Among 10 crystals of space group Imm2, we search for one whose volume per atom equals 22.380 Å³ to within 0.700 Å³. Each candidate is calculated in turn with LDA in CP2K 2026.2.

We start from the mean atomic mass of the candidates, which is known and listed here.

```
candidate     mean atomic mass (u)
Ga2InSb2P                       88
Sc2Al2GaP5                      37
Sc2Al2GaN5                      28
Sc2Al2GaSb5                     82
Sn2Pb3Te3Se2                   140
Zr2SiGeO8                       34
Sc2Al2GaAs5                     59
InB3N4                          25
Al2In3P5                        55
AlGa2SbAs2                      73
```

Earlier results give a useful pointer here: among crystals of space group Imm2, those with a higher mean atomic mass tend, in most cases, to have a larger volume per atom as well. The first candidate is Sc2Al2GaN5, and its volume per atom comes out as 11.770 Å³. As the value is too low, the next candidate should have a higher mean atomic mass. For Sc2Al2GaSb5, with 82 u, the calculation gives 30.193 Å³. A straight line through the last two results puts the target at a mean atomic mass of about 59 u. Among the remaining candidates, Sc2Al2GaAs5 comes nearest, at 59 u, and it gives 24.014 Å³. The last two results, joined by a straight line, point to a mean atomic mass of about 53 u. We take Al2In3P5, whose mean atomic mass of 55 u is closest, and obtain 22.778 Å³. This crystal is therefore the one being looked for, and the search stops.